Target: a density of 3.523 g/cm³ for BN (wurtzite), within 0.005 g/cm³. Setting: strain along [1-100] under uniaxial stress. Method: PET-OMAD-S in UPET. For this, the options are -1, 0, +1 and +2 %, with nothing outside that list.

Run one is at 0 % and comes out at 3.508 g/cm³.

-1 % comes next, because the value is too low and stretching a crystal usually lowers its density. This run gives 3.535 g/cm³.

None of the available settings works. Results for -1 % and 0 % lie on either side of 3.523 g/cm³, and there is no setting in between. Of the two, -1 % is closer at 3.535 g/cm³, and a straight-line estimate reaches 3.523 g/cm³ at about -0.6 %.